Using PBEsol+DMFT in w2dynamics 1.1.5 on the bands of Quantum ESPRESSO 7.5, we calculate the maximum instantaneous d-shell moment of 11 crystals that contain indium, one at a time, until we find one at 1.47 μB within 0.03 μB. For the geometry, we relied on structures that had already been relaxed with r2SCAN. The DMFT results are for the paramagnetic state at 600 K.

For each candidate, the maximum lasting d-shell moment is already known from earlier calculations. The values are collected in the following table.

| candidate | structure | max. lasting moment of a d shell (μB) |
|---|---|---|
| Co3InN | Pm-3m | 0.6 |
| In3Ni2 | P-3m1 | 0.0 |
| InAuPd | half-Heusler | 0.0 |
| ZrInNi2 | P6_3/mmc | 0.1 |
| In2Ni3Sn | P6/mmm | 0.1 |
| Zr6In2Ni | P-62m | 0.0 |
| In3Ru2Pb | Pmmm | 0.1 |
| V2In | I4/mmm | 0.3 |
| LuInCo2 | Pmma | 0.9 |
| InNiSn | half-Heusler | 0.0 |
| In8CoCuPd2 | I4/mmm | 0.3 |

Earlier results show that, for crystals that contain indium, the maximum instantaneous d-shell moment is mostly larger where the maximum lasting d-shell moment is larger. This is the rule we use to pick candidates.

1. First up is In8CoCuPd2. Its maximum instantaneous d-shell moment is 1.41 μB.
2. The result is below the target. We therefore move to a larger maximum lasting d-shell moment and try Co3InN (0.6 μB), which gives 1.50 μB.

This is the crystal we were looking for.